This section describes a search among 12 crystals that contain aluminium for a formation energy of -0.44 eV/atom, within a tolerance of 0.09 eV/atom. Each candidate was calculated in turn with LDA as implemented in SIESTA.

Earlier calculations give the mean nearest-neighbour distance of every candidate. These values are collected in the table below.

| candidate | structure | mean nearest-neighbour distance (Å) |
|---|---|---|
| AlGa5As2P4 | Cm | 2.3618 |
| AlGaIn4P6 | Cm | 2.4511 |
| AlMoN2 | P-3m1 | 2.0426 |
| AlCuIr | Imma | 2.4382 |
| AlBiO3 | R3c | 1.9850 |
| GaAlP2 | R3m | 2.3543 |
| Zn2Al3InO8 | R-3m | 1.9300 |
| Al4GaN5 | R3m | 1.8830 |
| AlGa4InSe3S3 | Cm | 2.3928 |
| Al2GaInN4 | Cm | 1.9167 |
| Al5CuWMo | P4/mmm | 2.6271 |
| Ti3Al2Mo3C4 | P-3m1 | 2.1973 |

For crystals that contain aluminium, earlier results indicate that the formation energy is mostly higher where the mean nearest-neighbour distance is larger. The choice of candidates follows this trend.

A first calculation for AlCuIr gives -0.30 eV/atom.

Since the result is too high, we moved to a smaller mean nearest-neighbour distance and calculated AlGa5As2P4 (2.3618 Å), obtaining -0.41 eV/atom.

This crystal is the one we were looking for, and the search ends here.